**Finding the biaxial strain in the (001) plane that sets the minimum optical phonon frequency of Cs2BrCl (P4/mmm)**

We ask at which biaxial strain in the (001) plane the minimum optical phonon frequency of Cs2BrCl (P4/mmm) reaches 29.07 cm⁻¹, within 0.60 cm⁻¹. PBEsol calculations in VASP answer this. Calculations are available only at -3, -1.5, 0, +1.5 and +3 %.

The search begins at 0 %, with a result of 35.36 cm⁻¹. This exceeds the target. A single run gives no direction. At +1.5 %, the result is 32.01 cm⁻¹. Drawing a straight line through the last two results points to about +2.8 %. At the nearest setting, +3 %, the result is 28.83 cm⁻¹. This is within the tolerance of the target, so the search stops.